We looked for the number of layers that brings the ionisation energy of PbO (Pmn2_1) to 4.777 eV, with a tolerance of 0.003 eV, using r2SCAN+D3(BJ) in VASP. All crystal structures come from an earlier relaxation with PBE+D3(BJ). Only the settings 1, 2, 3 and 4 layers were possible for the runs.

At 1 layer, the result is 4.938 eV.
The value from the first run, at the extreme setting, was too high. With only one direction left to go, we moved on to 3 layers. This run gave 4.778 eV.
That lies within the tolerance of the target, so no more runs are needed.